## Adjusting number of layers to reach a chosen ionisation energy in MoS2 (P6_3/mmc)

Task: find the number of layers at which the ionisation energy of MoS2 (P6_3/mmc) reached 5.530 eV, within 0.020 eV. Calculations were run with LDA in Quantum ESPRESSO 7.5. The crystal structures had been relaxed with PBE+D3(BJ) before these calculations. Runs were possible only at 1, 2, 3 and 4 layers.

The series began at 4 layers, with a result of 5.472 eV.

The result of the first run, made at an end of the range of settings, was too low. That left only the settings on one side. 2 layers was tried next and gave 5.641 eV.

Since the target fell between the runs at 2 layers and 4 layers, a run at 3 layers was made next. Result: 5.519 eV.

The result lay within the tolerance, so the search stopped there.